The target is a volume per atom of 32.873 Å³ for Te (Pm-3m), with a tolerance of 0.080 Å³. The setting varied is the biaxial strain in the (001) plane. Each run uses rSCAN in GPAW. Calculations are available only at -2, -1, 0, +1 and +2 %.

The first run is at 0 %. It gives 32.370 Å³. A result that is too low calls for a change of setting. The change is chosen because stretching a crystal usually gives it more volume. +1 % is taken next. It yields 32.818 Å³. This is within the tolerance. The search ends here.